Take ZnPt (P4/mmm). Which pressure gives it a Fermi velocity of 11.994 ×10⁵ m/s, to within 0.020 ×10⁵ m/s? We'll find out by running PBE in SIESTA 5.4.2. Runs are possible at 0, 3, 6, 9 and 12 GPa. That's the full list.

First run: 0 GPa. Result: 11.590 ×10⁵ m/s. Too low at the extreme setting. So we can drop that end and look only the other way. 6 GPa is next. The result is 11.853 ×10⁵ m/s.

Put a straight line through those two points. The target sits at roughly 9.2 GPa. We run 9 GPa, the nearest setting, and get 11.985 ×10⁵ m/s. Close enough to 11.994 ×10⁵ m/s. We can stop.